This section looks for the share of Li replaced by Na at which the density of LiH (rock salt) comes to 0.852 g/cm³ (to within 0.030 g/cm³). The calculations use PBEsol in the unnamed plane-wave code. The choice of settings is limited to 0, 25, 50, 75 and 100 %, and no further values can be calculated.

We begin at 25 %, which gives 1.034 g/cm³.
The result exceeds the target, but it does not tell us which way to go. A second run at 75 % gives 1.330 g/cm³.
The direction was wrong, so we try 0 %, on the opposite side. The result is 0.837 g/cm³.
The value lies inside the tolerance, so the search finishes with three runs.
Between the runs, the value should equal 0.852 g/cm³ exactly at about 1.9 %, by interpolation.

All of the runs set out above are collected in the following table, in the order in which they were made.

<table>
<tr><th>share replaced (%)</th><th>density (g/cm³)</th></tr>
<tr><td>25</td><td>1.034</td></tr>
<tr><td>75</td><td>1.330</td></tr>
<tr><td>0</td><td>0.837</td></tr>
</table>